The question here is at which biaxial strain in the (001) plane the band gap of Sc2AlGaN4 (Cm) comes to 1.098 eV, to within 0.006 eV. Calculations with PBE in ABINIT 10.8.3 are used to find it. We are restricted here to a fixed set of settings, namely -4.5, -3, -1.5 and 0 %.

A first run at 0 % gives a value of 1.037 eV. Since the first run sat at an extreme setting and gave too low a value, only one direction is left to search. The next run used −3 %. It gave 1.115 eV. The runs at −3 % and 0 % lie on either side of the target, so we try −1.5 % in between and obtain 1.101 eV. This value is close enough to the target, so the search is finished. By interpolation between the runs, the exact value 1.098 eV corresponds to about −1.43 %.